# Which of the crystals of space group Pmm2 has the wanted lattice parameter a?

This search covers 10 crystals of space group Pmm2. The target is a lattice parameter a of 4.492 Å, within 0.050 Å. We run PBE+D3(BJ) in SIESTA for one candidate at a time.

The mean atomic mass of each candidate is already known. It is listed below.

| candidate | mean atomic mass (u) |
|---|---|
| Si3SnC4 | 31.4 |
| ZnSn3O4 | 60.7 |
| AlGaIn2Sb2As2 | 90.0 |
| BaSn2PbO6 | 67.8 |
| GaIn3Sb2As2 | 100.9 |
| Si3PbC4 | 42.4 |
| Al2GaInSb2As2 | 79.0 |
| Al4BiSbP2 | 62.6 |
| MgZn2CdTe4 | 97.2 |
| MgZn2HgSe4 | 83.9 |

Earlier results for crystals of space group Pmm2 show a pattern. Those with a higher mean atomic mass mostly have a larger lattice parameter a. This guides our choice. We start with Si3SnC4. Its lattice parameter a comes out as 3.201 Å. This falls short. We try MgZn2CdTe4, with a higher mean atomic mass of 97.2 u. It gives 4.462 Å. This is the crystal we were looking for.